Finding the pressure that gives Co2Ni2SiGe (P3m1) the wanted density

For Co2Ni2SiGe (P3m1), I'm looking for the pressure that gives a density of 8.41 g/cm³ ± 0.01 g/cm³, using SevenNet-0 in SevenNet. Calculations were possible at 0, 2.5, 5 and 7.5 GPa, and at no other settings.

The first calculation, at 0 GPa, gives 8.31 g/cm³.

Pressure raises the density. Given that the value is too low, 5 GPa is the sensible next setting, and it gives 8.52 g/cm³.

Drawing a straight line through the last two results puts the target near 2.4 GPa. I ran the nearest setting, 2.5 GPa, and got 8.41 g/cm³.

That is within the tolerance, so the search stops here.